# CsCuCl3 (P6_3/mmc): density against pressure

The task is to find the pressure for which the density of CsCuCl3 (P6_3/mmc) equals 4.114 g/cm³, allowing 0.030 g/cm³. Runs are done with PBE in VASP 6.6.1. We are restricted to 0, 1, 2 and 3 GPa. Any other setting cannot be run.

Began at 1 GPa and got 3.785 g/cm³. As the value is too low and pressure raises the density, the search moves to 3 GPa. This gives 4.100 g/cm³. That meets the target of 4.114 g/cm³ within tolerance. No further runs needed.